For C (diamond), which share of C replaced by Si brings the density to 3.21 g/cm³, within 0.03 g/cm³? We calculate it with PET-MAD-S 1.6, using UPET. The available runs are at 0, 37.5, 50, 87.5 and 100 % only.

Run one, at 0 %: 3.55 g/cm³. The first run used an end of the available range and gave a value above the target. Only settings on one side remain, so 37.5 % is run next. It gives 3.29 g/cm³. From the last two runs, a straight line gives about 49 %. Closest available is 50 %, which gives 3.22 g/cm³. That lands within the tolerance around the target 3.21 g/cm³, and we stop.